**Search for the share of In replaced by Al that gives In4Sb2AsP (Pm) a target lattice parameter b**

At which share of In replaced by Al does In4Sb2AsP (Pm) have a lattice parameter b of 4.1459 Å? A deviation of up to 0.0050 Å is accepted. The search uses PET-OMat-S+D3(BJ) calculations run in UPET 0.3.1. Calculations can be performed at 0, 37.5, 62.5, 87.5 and 100 % and at no other setting.

Run 1: 62.5 %. Result: 4.2070 Å. The value is too high. A single run cannot show the direction. So a second run is made at 100 %, giving 4.1296 Å.

The last two results define a straight line. It meets the target near 92 %. The next run is at 87.5 %, the nearest available setting, and gives 4.1560 Å. Between 87.5 % and 100 % there is no further setting. Their results enclose the target of 4.1459 Å. Each result is outside the tolerance. The nearest is 87.5 %. It gives 4.1560 Å. The target would be reached at about 92 % on a straight line.

The following table gives every run described so far. The rows follow the order in which the runs were made.

| share replaced (%) | b (Å) |
|---|---|
| 62.5 | 4.2070 |
| 100 | 4.1296 |
| 87.5 | 4.1560 |